## A search for a given maximum zone-centre phonon frequency without LO shift among crystals of space group P4/mmm

The goal is a maximum zone-centre phonon frequency without LO shift of 489.3 cm⁻¹, within 20.0 cm⁻¹. There are 8 crystals of space group P4/mmm to choose from, and each is calculated with PET-OMat-S in UPET only when needed.

The mean atomic mass of each candidate is already known and is listed below:

| candidate | mean atomic mass (u) |
|---|---|
| RbSr3AsSe2 | 83 |
| Mg6Zn2GaN | 36 |
| Al2FeBi3O9 | 59 |
| AgAu2Sn | 155 |
| Mo2SiN | 58 |
| VRuN2 | 45 |
| Na4Mg2CS2 | 24 |
| PtRu7 | 113 |

For crystals of space group P4/mmm, the mean atomic mass and the maximum zone-centre phonon frequency without LO shift mostly move in opposite directions in earlier results, with a higher mean atomic mass going with a lower maximum zone-centre phonon frequency without LO shift. The choice below follows this. As a first candidate, Mg6Zn2GaN gives 646.2 cm⁻¹. The result is too high, so the search moves to a higher mean atomic mass. For Mo2SiN, with 58 u, the value is 490.9 cm⁻¹. This crystal matches the target of 489.3 cm⁻¹ within the tolerance, so it is the one we were looking for.